The aim is to find, among 12 crystals of space group P3m1, a crystal whose effective hole mass comes to 1.11 mₑ within 0.05 mₑ. The effective hole mass of one candidate at a time is calculated with PBEsol in the unnamed plane-wave code.

Earlier calculations give the band gap of each candidate, and these values are listed in the following table.

```
candidate   band gap (eV)
YGa2InN4             0.77
ZrSi3C4              0.50
Mg3Zn2GeO6           0.87
MgZn3TeS3            0.32
ScAlIn4As6           0.42
Zn6Se5S              1.31
AlGa2BP4             0.63
CaZn5O6              0.83
Mg2Zn3CdO6           1.32
Mg3Cd3SeS5           1.18
Zn2Pb2SeS3           0.63
LaSc3O6              3.25
```

Earlier results for crystals of space group P3m1 show that those with a larger band gap mostly have a larger effective hole mass, and this guided the choice of candidates.

The first candidate is YGa2InN4, which gives 0.66 mₑ. To bring the value up, the search turns to Mg3Cd3SeS5, which has a larger band gap of 1.18 eV. Its result is 0.43 mₑ. With Mg3Cd3SeS5, the result moved the wrong way despite the rule of thumb, so other factors besides the band gap play a part. The search is continued. Being below the target, this calls for a larger band gap. The next candidate is therefore Mg2Zn3CdO6, whose band gap of 1.32 eV leads to 1.09 mₑ. With this the search ended, since this crystal meets the target of 1.11 mₑ, after three runs in total.